At which strain along [0001] under uniaxial stress does the density of Ge3Sn3As8 (R3) come to 5.491 g/cm³, within 0.007 g/cm³? We answer this with r2SCAN calculations in the unnamed plane-wave code. Only the settings -3, -2, -1 and 0 % are available for runs.

We start at 0 % and obtain 5.476 g/cm³. It is known that stretching a crystal usually lowers its density. With the value too low, the next setting is -1 %, and it gives 5.509 g/cm³. Neither -1 % nor 0 %, adjacent among the available settings, comes within tolerance of the target, although 5.491 g/cm³ lies between their results. The nearer one is 0 % (5.476 g/cm³). Interpolating linearly, the target would be reached at about -0.5 %.